Which of 9 films that contain tin has an electron affinity of 3.435 eV, within 0.100 eV? To find out, we run LDA calculations in CP2K, one candidate per run. So we start from what earlier calculations give for the band gap of each candidate:

```
candidate          crystal structure                     film  band gap (eV)
TiSnO4(010)                     Cmmm                   10.0 Å           1.56
GeSnTeSe(11-20)                  R3m                    6.3 Å           0.40
Si5SnC6(10-10)                  P31m                   14.3 Å           1.74
MgSnO3(0001)                     R-3                    9.4 Å           3.11
MgGe3SnO8(100)                     –  10 Å, Sn at the surface           3.40
Si2Ge2SnC(100)                  Imm2                    3.8 Å           0.88
Sn2PbSe3(001)                      –   9 Å, Sn at the surface           0.30
Ti3Sn3Se2S10(110)                  –   8 Å, Se at the surface           0.51
SnPbTeSe(11-20)                  R3m                    6.6 Å           0.33
```

So for films that contain tin, earlier results say the band gap and the electron affinity mostly move in opposite directions. A larger band gap tends to mean a smaller electron affinity, and we pick on that basis.

First up is TiSnO4(010), at 5.913 eV. The result exceeds the target, and the search turns to a larger band gap. The choice is MgGe3SnO8(100), at 3.40 eV, which yields 2.991 eV. Taking a straight line through the last two results, the target lands at a band gap near 3.12 eV, so we try MgSnO3(0001), at 3.11 eV, and get 3.063 eV. Drawing a straight line through these two points, the target falls near a band gap of 1.61 eV. Closest among the remaining crystals is Si5SnC6(10-10) (1.74 eV), which gives 4.208 eV. So this is where the search ends up after four runs. From the results so far and the rule we used to steer it, the crystal we want should have a band gap between 1.74 eV and 3.11 eV, with 3.435 eV as the goal. None of the candidates we haven't tried yet falls inside that range. The closest result was for MgSnO3(0001), at 3.063 eV.